At which pressure does the volume per atom of Ru (hcp) reach 13.44 Å³, within 0.01 Å³? Calculations with EAM in LAMMPS are used to find it. No settings other than 0, 3, 6 and 9 GPa can be run.

At 0 GPa, the result is 13.58 Å³. The current value is too high. Since pressure lowers the volume per atom, the next run uses 6 GPa, which gives 13.44 Å³. This matches the target within tolerance. Two runs in total.